We look for a crystal with an effective electron mass of 1.1 mₑ, within 0.1 mₑ, among 10 crystals of space group P3m1. Candidates are calculated one at a time with PBEsol, using ABINIT. For each candidate, the band gap has been calculated before. These values are collected in the table below.

```
candidate,band gap (eV)
Al2InN3,1.1
Zn3HgSeS3,0.8
Al2InSb3,0.7
ZnCd5Se4S2,0.6
ScAl7N8,3.0
Al2InP3,1.2
AlGaBN3,2.7
ZnCd3SeS3,0.7
Al2InAs3,0.8
ScAlGaN3,1.3
```

Since earlier results for crystals of space group P3m1 mostly pair a larger band gap with a larger effective electron mass, the band gap of each candidate serves as a guide to its effective electron mass.

We start with Zn3HgSeS3, which gives 0.1 mₑ. That is too low. A candidate with a larger band gap is needed, so ScAl7N8 (3.0 eV) comes next and gives 1.0 mₑ. With this result, the search for a crystal near 1.1 mₑ is complete.